Searching crystals of space group P-3m1 for a target density of states near the Fermi level

The task is to find which of 12 crystals of space group P-3m1 has a density of states near the Fermi level of 0.367 states/eV per atom, within 0.010 states/eV per atom. We calculate the density of states near the Fermi level for one candidate at a time with vdW-DF-C09 in SIESTA.

The following table gives the known mean atomic mass for each candidate.

| candidate | mean atomic mass (u) |
|---|---|
| ZrSnTe4 | 120.06 |
| SrAl2Si2 | 39.55 |
| GaSbI | 106.13 |
| Ga2Ge2Se5 | 75.51 |
| NiCu2PdSn4 | 95.88 |
| GaSbCl | 75.64 |
| NiAuBi2 | 168.41 |
| NiAu2PdSn4 | 129.24 |
| ZnNiBi2 | 135.51 |
| YAl2Si2 | 39.81 |
| LiMo3Se6 | 76.86 |
| GaSbBr | 90.46 |

Within crystals of space group P-3m1, earlier results link the two properties. Crystals with a higher mean atomic mass mostly have a higher density of states near the Fermi level, and we pick the next candidate with this in mind.

We start with GaSbI, which gives 0.386 states/eV per atom.

We are above the target. The next crystal, NiCu2PdSn4, has a lower mean atomic mass (95.88 u) and gives 0.389 states/eV per atom.

The result for NiCu2PdSn4 breaks the rule of thumb, a reminder that the mean atomic mass is not the only factor. The search continues. To bring the result down, we choose GaSbBr, whose mean atomic mass of 90.46 u is lower. Its result is 0.419 states/eV per atom.

The result for GaSbBr breaks the rule of thumb, a reminder that the mean atomic mass is not the only factor. The search continues. To bring the result down, we choose Ga2Ge2Se5, whose mean atomic mass of 75.51 u is lower. Its result is 0.149 states/eV per atom.

From a straight line through the last two results, the target should sit at a mean atomic mass of about 87.58 u. LiMo3Se6, with 76.86 u, is the nearest remaining candidate and gives 0.578 states/eV per atom.

Too high. We pick GaSbCl, whose mean atomic mass is lower at 75.64 u, and obtain 0.364 states/eV per atom.

That matches the target within the tolerance, and the search ends with this crystal.